To identify which of 12 crystals of space group P3m1 has a Fermi velocity of 5.0 ×10⁵ m/s within 0.2 ×10⁵ m/s, we calculate the candidates one at a time with PBEsol in VASP.

The table below lists the mean atomic mass of each candidate, which is known beforehand.

| candidate | mean atomic mass (u) |
|---|---|
| ScBP2 | 29.43 |
| AlCoAu | 94.30 |
| ScBSb2 | 74.82 |
| CoCuSnBi | 112.54 |
| GeSnPb2 | 151.44 |
| HfCrC | 80.83 |
| AlWAsC | 74.44 |
| CoHgSeO | 88.62 |
| Fe2NiPd | 69.20 |
| ScBAs2 | 51.40 |
| ZrGeSnC | 73.64 |
| AgPt | 151.48 |

We rely on earlier results for crystals of space group P3m1, in which a higher mean atomic mass mostly accompanies a higher Fermi velocity, to select among the candidates.

For HfCrC, the first candidate, we obtain a Fermi velocity of 2.0 ×10⁵ m/s. This is too low, so we turn to a crystal with a higher mean atomic mass: GeSnPb2, with 151.44 u, gives 7.5 ×10⁵ m/s. The straight line through the last two results meets the target at a mean atomic mass of about 119.34 u, so CoCuSnBi, with 112.54 u, comes next. It gives 4.9 ×10⁵ m/s. With this result, the search finds the crystal that matches the target of 5.0 ×10⁵ m/s.